The goal is an ionisation energy of 6.564 eV, with a tolerance of 0.090 eV, among 9 films with (010) faces. We work through them one by one with PBE calculations in GPAW. The structures weren't relaxed again. They had been relaxed with PBEsol before. Each candidate's band gap is already known from earlier calculations, and the table shows them.

```
candidate       crystal structure    film  band gap (eV)
SnS(010)                     Pnma   4.0 Å           1.25
SrCl2(010)                   Pnnm   6.6 Å           5.15
Ga2InP3(010)                 Imm2  11.8 Å           0.93
PbF2(010)                    Pnma   5.8 Å           4.33
In2SiSnO7(010)                 Cm  13.3 Å           1.95
In4SbAsP2(010)                 Cm  10.7 Å           0.86
SiGeN2O(010)                   Cc  11.3 Å           2.51
SnSiO4(010)                  Cmmm   6.4 Å           1.64
PbCl2(010)                   Pnma   4.5 Å           3.18
```

Earlier results for films with (010) faces show that those with a larger band gap mostly have a higher ionisation energy. That gives us a way to choose the next candidate.

We start with In4SbAsP2(010), and its ionisation energy comes out at 4.777 eV.

Since that's too low, we look for a larger band gap. For PbCl2(010) the band gap is 3.18 eV, and the result is 7.129 eV.

The linear estimate says a band gap of about 2.62 eV. The best match left is SiGeN2O(010), with 2.51 eV, and it comes out at 6.593 eV.

That is within the tolerance, so this crystal is the one we were looking for, found after three runs.